Goal: pick, from 9 sheets that contain titanium, a crystal with a band gap of 3.43 eV within 0.08 eV. The band gap comes from PBE runs in CP2K, one candidate at a time. The table below lists the mean nearest-neighbour distance of each candidate from earlier calculations.

```json
[
  {"candidate": "TiNiBr2O2", "mean nearest-neighbour distance (Å)": 2.1588},
  {"candidate": "TiCdCl6", "mean nearest-neighbour distance (Å)": 2.4071},
  {"candidate": "ZrHf2TiTeSe7", "mean nearest-neighbour distance (Å)": 2.6578},
  {"candidate": "TiWSe4", "mean nearest-neighbour distance (Å)": 2.5570},
  {"candidate": "TiSnSe4", "mean nearest-neighbour distance (Å)": 2.6213},
  {"candidate": "TiTaTe2S2", "mean nearest-neighbour distance (Å)": 2.5705},
  {"candidate": "TiS3", "mean nearest-neighbour distance (Å)": 2.2591},
  {"candidate": "TiO2", "mean nearest-neighbour distance (Å)": 1.8216},
  {"candidate": "TiS2", "mean nearest-neighbour distance (Å)": 2.4306}
]
```

The choice draws on earlier results for sheets that contain titanium: where the mean nearest-neighbour distance is larger, the band gap is mostly smaller.

First, TiTaTe2S2 yields 0.00 eV.

That is too low, so the next candidate has a smaller mean nearest-neighbour distance: TiO2, at 1.8216 Å. It gives 3.44 eV.

This crystal fits the target of 3.43 eV, and the search stops here.